**Ti2NbAl9 (C2/m): finding the biaxial strain in the (001) plane for a given mean nearest-neighbour distance**

Problem: at which biaxial strain in the (001) plane does the mean nearest-neighbour distance of Ti2NbAl9 (C2/m) reach 2.7206 Å, to within 0.0010 Å? This is answered by calculations with r2SCAN in VASP. The runs are restricted to 0, +1, +2 and +3 %, and no other settings are available.

We start at 0 % and obtain 2.6991 Å. So far the result is too low, and stretching a crystal usually moves its atoms apart. This points to +1 %, where we obtain 2.7060 Å. A straight line through the two latest results meets the target near +3.1 %, so the next run is at +3 %: 2.7203 Å. The result agrees with the target of 2.7206 Å within the tolerance, so no further runs are needed.